### Tuning the minimum direct gap of Sb2O3 (Pccn) through the biaxial strain in the (001) plane

This section searches for the biaxial strain in the (001) plane at which Sb2O3 (Pccn) has a minimum direct gap of 2.29 eV, within 0.02 eV. The runs use PBEsol in Quantum ESPRESSO. At present, the runs are limited to 0, +1.5, +3 and +4.5 %.

First, at +1.5 %: 2.07 eV. One run cannot show the direction, and this one came out too low. The next run, at 0 %, gives 1.86 eV. By a linear estimate from the last two runs, the target lies at about +3.1 %. Running at +3 %, the nearest available setting, gives 2.24 eV. That step moved in the right direction without reaching the target. A run at +4.5 %, further on, gives 2.30 eV. With 2.30 eV at +4.5 %, the target of 2.29 eV is met, and the search ends after four runs. Interpolated between the runs, +4.25 % is roughly where exactly 2.29 eV would be reached.